I wanted to find the strain along [100] under uniaxial stress at which ZrTiI2N2 (Pmm2) has a band gap of 0.39 eV (tolerance 0.01 eV), so I ran GPAW 26.7.0 with PBE+D3(BJ) at several settings. I can't choose the setting freely. The runs can be done at -2.4, -1.6, -0.8 and 0 % and at no other values.

Starting at 0 %, I got a value of 0.42 eV.

The value from my first run was too high, and that run had used the last setting available in that direction. That left one side only, so I tried −1.6 % and got 0.34 eV.

The last two runs, joined by a straight line, point to about −0.60 %. I went with −0.8 %, the closest I could do, which gave 0.38 eV.

This meets the target of 0.39 eV within the tolerance, and I ended the search after three runs.